### Which strain along [001] under uniaxial stress gives La4LuSc3O12 (P-1) the density we want

This search looks for the strain along [001] under uniaxial stress that gives La4LuSc3O12 (P-1) a density of 6.51 g/cm³, within 0.01 g/cm³. All runs use PET-MAD-S 1.6 in UPET 0.3.1. Only a fixed set of settings is available for runs, namely -1, 0, +1 and +2 %.

At 0 %, the first calculation gives 6.48 g/cm³. Given that stretching a crystal usually lowers its density, and with the last value too low, the search moves on to -1 %. That run gives 6.51 g/cm³. That lands within the tolerance, so we are done after two runs.